Among 12 crystals that contain phosphorus, one with an estimated Vickers hardness of 7.53 GPa, within 0.10 GPa, is to be found. Candidates are calculated one by one with PBE in the unnamed code. Before the search, we gather the bulk modulus of each candidate from earlier calculations into a table.

| candidate | structure | bulk modulus (GPa) |
|---|---|---|
| AlGa3P4 | P-4m2 | 78.4 |
| InP | wurtzite | 59.4 |
| Al3As2P | Imm2 | 72.1 |
| AlIn3Sb2P2 | Cm | 48.1 |
| GaIn2Sb2P | P3m1 | 44.6 |
| Al2AsP | Cm | 74.7 |
| AlGaIn2P4 | Cm | 68.9 |
| AlGa2In3As3P3 | P31m | 57.4 |
| Al3GaIn2P6 | P3m1 | 72.5 |
| AlGaPN | Pmm2 | 112.9 |
| Ga4SbAsP2 | Amm2 | 61.6 |
| In3As2P | I-4m2 | 51.8 |

Among crystals that contain phosphorus, a higher bulk modulus mostly goes with a higher estimated Vickers hardness, according to earlier results. This helps us choose the next candidate.

A calculation for Al3GaIn2P6 comes first and yields 6.04 GPa.

This is too low, so we turn to a crystal with a higher bulk modulus: Al2AsP, with 74.7 GPa. It gives 6.54 GPa.

The value falls short, which points to a crystal with a higher bulk modulus. For AlGa3P4 (bulk modulus 78.4 GPa) the calculation yields 7.57 GPa.

That matches the target of 7.53 GPa, and the search is complete.